Our question is this: which biaxial strain in the (0001) plane brings the phonon-limited hole mobility at 300 K of GaBP2 (R3m) to 430.0 cm²/(V s), to within 6.0 cm²/(V s)? To find out, we run calculations with PBE+D3(BJ) in Quantum ESPRESSO 7.5. The mobility also draws on other calculations: HSE06 bands from VASP, and GGA electron–phonon couplings from Quantum ESPRESSO. We can only run the calculations at the following settings: 0, +1, +2 and +3 %. Values in between are not available.

Our first run is at 0 %. It gives 550.2 cm²/(V s). Here is what we know so far: the first run used the end of the range, and its value is too high. The remaining settings all lie on one side of it. Trying +1 % next, we get 509.3 cm²/(V s). A linear estimate based on the last two runs points to about +2.9 %. At +3 %, the nearest available setting, the result is 429.0 cm²/(V s). This falls within the tolerance, so the search is finished.

Here are all the runs from this walkthrough, shown in the order we ran them.

```json
[
  {"strain (%)": 0, "hole mobility at 300 K (cm²/(V s))": 550.2},
  {"strain (%)": 1, "hole mobility at 300 K (cm²/(V s))": 509.3},
  {"strain (%)": 3, "hole mobility at 300 K (cm²/(V s))": 429.0}
]
```